The aim is to find, among 11 crystals of space group P6_3/mmc, a crystal whose Debye temperature is 633.8 K to within 20.0 K. Each candidate is calculated in turn with PBEsol using VASP 6.6.1. For all candidates the mean atomic mass is known in advance, as shown in the following table.

| candidate | mean atomic mass (u) |
|---|---|
| Li2CuAs | 38.1 |
| Nb2SN | 58.0 |
| Rb3As | 82.8 |
| Ca | 40.1 |
| Li2CuP | 27.1 |
| Ag3Pt | 129.7 |
| Li3Sb | 35.6 |
| NaAuTe | 115.9 |
| Li2CuSb | 49.8 |
| LiAlC | 15.3 |
| SrHCl | 41.4 |

The choice of candidates is guided by earlier results for crystals of space group P6_3/mmc, in which a higher mean atomic mass has mostly gone together with a lower Debye temperature. First up is Ag3Pt, with a result of 244.5 K. The value falls short, so the next choice is Li2CuSb, whose mean atomic mass of 49.8 u is lower. Its result is 328.4 K. That is too low, so the next candidate should have a mean atomic mass that is lower: LiAlC, with 15.3 u. It gives 706.7 K. Following a linear estimate based on the last two results, a mean atomic mass near 21.9 u should hit the target. Among the candidates left, Li2CuP (27.1 u) is nearest and gives 527.9 K. Going by the results so far and the rule that guided the search, the crystal we want should have a mean atomic mass somewhere between 15.3 u and 27.1 u, but none of the candidates still untried falls in that range. The closest result came from LiAlC, at 706.7 K, so this is where the search ends after four runs.